Among 10 crystals that contain oxygen, one with a mean nearest-neighbour distance of 1.887 Å within 0.030 Å is the goal. We compute the mean nearest-neighbour distance candidate by candidate with r2SCAN+D3(BJ) in the unnamed plane-wave code. The table below lists the mean atomic mass of each candidate, which is already known.

```
candidate  structure  mean atomic mass (u)
Ti2AlCuO6         R3                 28.23
Ta2O5           C2/c                 63.13
AlGaAg2O4       R-3m                 47.06
AuO           P2_1/c                106.48
SiGeO4        P6_3mc                 27.45
BaSr5O6        P-62m                 55.95
ScNbO4          P2/c                 33.64
H25C23NO4        P-1                  7.16
PH2C8OF3         P-1                 13.47
Sc2O3           C2/m                 27.58
```

For crystals that contain oxygen, earlier results link a higher mean atomic mass to a larger mean nearest-neighbour distance in most cases, and the search relies on this link. The search starts with BaSr5O6, whose mean nearest-neighbour distance comes out at 2.530 Å. Since the value is too high, the search moves to H25C23NO4, whose mean atomic mass is lower at 7.16 u. Its result is 1.147 Å. A straight line through the last two results puts the target at a mean atomic mass of about 33.27 u. Of the candidates left, ScNbO4 comes nearest with 33.64 u, and it gives 1.939 Å. The last two results, joined by a straight line, reach the target at a mean atomic mass of about 31.90 u. Next comes Ti2AlCuO6, the closest left at 28.23 u, which gives 1.895 Å. This crystal fits the target of 1.887 Å, and the search concludes after four runs in total.